Searching among crystals of three elements for a target minimum direct gap

The task is to find, among 9 crystals of three elements, a crystal whose minimum direct gap is 2.740 eV to within 0.100 eV. Candidates are computed one by one with DD-r2SCANH in the unnamed code. The geometries used here come from an earlier relaxation with r2SCAN. For each candidate the mean atomic mass is known in advance, as shown in the following table.

| candidate | mean atomic mass (u) |
|---|---|
| YBiO4 (C2/c) | 60.31 |
| Al2In3N5 (R3m) | 46.85 |
| MgTiN2 (P3m1) | 25.05 |
| ZnSnO3 (R3c) | 46.42 |
| MgCd2Se3 (Cc) | 81.01 |
| Cd2HgTe3 (Imm2) | 134.70 |
| Al2In3Sb5 (R3m) | 100.72 |
| Mg2SnO4 (Pbam) | 33.05 |
| Al2Ga3N5 (R3m) | 33.32 |

In earlier results for crystals of three elements, candidates with a higher mean atomic mass have mostly had a smaller minimum direct gap, which points the search in a useful direction. Our first choice is Mg2SnO4. Its minimum direct gap is 6.383 eV. Too high. The next candidate, Al2In3Sb5, has a higher mean atomic mass (100.72 u) and gives 0.910 eV. Fitting a straight line to the last two results gives a mean atomic mass of about 78.09 u for the target. The best match left is MgCd2Se3, with 81.01 u, and it gives 2.746 eV. This result is within the tolerance of the target value, so the search stops, having needed three runs.